Using PBEsol+D3(BJ) in GPAW 26.7.0, I searched 11 crystals of three elements for a mean nearest-neighbour distance of 1.9738 Å, within 0.0400 Å, one calculation at a time. The mean atomic mass is already known for all candidates, as listed here:

```
candidate	mean atomic mass (u)
Mg2PCl (R3m)	28.8
AlGa2N3 (Cmc2_1)	34.7
ZnGa2S4 (P-42m)	47.6
InAg2Au (P-3m1)	131.9
InHF2 (P4/mmm)	38.5
Na3LiO2 (Pn-3m)	18.0
Al3Sb2As (P3m1)	66.6
AlGaO3 (R3c)	28.9
Cd4Se3S (P-43m)	89.8
B2SbAs (P-4m2)	54.6
Sn2SbI (P3m1)	121.5
```

Among crystals of three elements, earlier results suggest that a higher mean atomic mass mostly goes with a larger mean nearest-neighbour distance. That gave me a way to choose. The search opens with InAg2Au, whose mean nearest-neighbour distance turns out to be 2.8420 Å. That is too high, so next comes a crystal with a lower mean atomic mass: InHF2, with 38.5 u. It gives 1.9624 Å. That value is what I was looking for, so the search ends with this crystal.